The task is set for NaMgSb (P4/nmm). At which strain along [110] under uniaxial stress does its volume per atom come to 27.070 Å³, within 0.020 Å³? Calculations with PBEsol in SIESTA 5.4.2 are used to answer this. Runs are possible only at -2, -1, 0, +1 and +2 %.

A first run at 0 % gives 27.158 Å³. -1 % is chosen next. The reason is that the current value is too high and stretching a crystal usually gives it more volume. The run at -1 % gives 27.058 Å³. The tolerance is met, so no further runs are needed. For exactly 27.070 Å³, about -0.88 % would be needed. This is found by interpolation between the runs.